### Searching crystals with the spinel structure for a wanted maximum zone-centre phonon frequency without LO shift

Here is how I searched 10 crystals with the spinel structure for a maximum zone-centre phonon frequency without LO shift of 474.45 cm⁻¹, within 20.00 cm⁻¹. The runs used PBE in VASP 6.6.1, one candidate at a time.

Earlier calculations give the mean nearest-neighbour distance for each candidate:

| candidate | mean nearest-neighbour distance (Å) |
|---|---|
| Y2ZnSe4 | 2.6258 |
| ZnRh2O4 | 2.0391 |
| HgAl2Se4 | 2.6074 |
| MgRh2O4 | 2.0359 |
| CaBi2O4 | 2.3377 |
| ZnAl2S4 | 2.3744 |
| Sc2ZnO4 | 2.0723 |
| Lu2ZnS4 | 2.4827 |
| CdAl2O4 | 1.9861 |
| Na2MoO4 | 1.9709 |

I chose by mean nearest-neighbour distance. In earlier results for crystals with the spinel structure, crystals with a larger mean nearest-neighbour distance mostly have a lower maximum zone-centre phonon frequency without LO shift.

First up was Lu2ZnS4. The result was 338.31 cm⁻¹. The value was too low, so the next candidate needed a smaller mean nearest-neighbour distance. CaBi2O4 has 2.3377 Å. Its result was 486.87 cm⁻¹. This one fits, so I stopped here.